This entry searches 13 crystals that contain zinc for a band gap of 5.483 eV, within 0.100 eV. Each candidate is calculated in turn with PBE0@PBE in GPAW 26.7.0. The geometries used here come from an earlier relaxation with PBEsol. For all candidates, the mean atomic mass is known in advance. It is listed here.

| candidate | structure | mean atomic mass (u) |
|---|---|---|
| K4ZnAs2 | R-3m | 53.1 |
| ZnF2 | P6_222 | 34.5 |
| Zn2Sn3O8 | C2/m | 47.3 |
| Zn6Te3SeS2 | P-4m2 | 76.5 |
| ZnAl4CdO8 | F-43m | 29.6 |
| ZnCdTe2 | Pmc2_1 | 108.2 |
| MgZnO2 | F-43m | 30.4 |
| Ba2ZnO3 | C2/c | 64.7 |
| MgZn2HgTe4 | I-42m | 108.3 |
| ZnSiN2 | Pna2_1 | 30.4 |
| ZnCd3S4 | P-43m | 66.4 |
| MgZn4Se5 | R3m | 68.1 |
| HfZn2SnO6 | R3 | 52.4 |

Earlier data on crystals that contain zinc link the mean atomic mass to the band gap. A higher mean atomic mass there mostly means a smaller band gap. This directs the search. Starting with ZnCd3S4 gives 3.000 eV. Below the target. The search turns to ZnAl4CdO8, whose mean atomic mass is 29.6 u, a lower value. Its result is 5.704 eV. A straight line through the last two results puts the target at a mean atomic mass of about 32.6 u. Of the candidates left, ZnF2 comes nearest, with 34.5 u. It gives 7.501 eV. The run for ZnF2 went the wrong way. The mean atomic mass evidently does not settle the outcome by itself. Since the result is too high, the search moves to a higher mean atomic mass. The candidate Ba2ZnO3, whose mean atomic mass is 64.7 u, gives 5.419 eV. The crystal meets the target. No further candidates are needed.